Among 11 crystals of space group Cm, one with a transverse speed of sound of 3.8 km/s is sought, within 0.1 km/s. The candidates are calculated one by one with PET-OMat-S in UPET 0.3.1. Below is the mean atomic mass of each candidate, known before the search.

| candidate | mean atomic mass (u) |
|---|---|
| Ta2NbAsO10 | 49 |
| AlIn4BAs5P | 75 |
| Al2Co4Si3Ge | 45 |
| Ni3Sn2Sb2 | 94 |
| Si3Ge5Sn2 | 68 |
| Al6Sb3As2P | 59 |
| Ga3In3Sb5As | 103 |
| CrNi10W | 69 |
| AlGa2B3N6 | 24 |
| Al5Sb3AsP | 61 |
| GaCdCuS3 | 57 |

Candidates are chosen with one trend in mind. In earlier results for crystals of space group Cm, those with a higher mean atomic mass mostly show a lower transverse speed of sound. The first candidate is GaCdCuS3. Its transverse speed of sound comes out as 2.4 km/s. The value falls short of the target. The search moves to a lower mean atomic mass. AlGa2B3N6 has 24 u and gives 5.3 km/s. A linear estimate from the last two results points to a mean atomic mass near 41 u. The closest remaining candidate is Al2Co4Si3Ge (45 u). Its result is 3.8 km/s. This crystal reaches 3.8 km/s within the tolerance. The search stops here.